Which pressure gives Mo3Sb2 (R-3m) a volume per atom of 17.9 Å³, to within 0.1 Å³? We find out by calculating with PET-OMAD-S in UPET 0.3.1. The settings we can actually compute are 0, 3, 6 and 9 GPa, and that is the full list.

Running first at 6 GPa, we get 18.3 Å³. Right now we are too high. Here the physics helps: pressure lowers the volume per atom. That points us to 9 GPa, which gives 17.9 Å³. That falls inside the tolerance around the target, and we are done after two runs.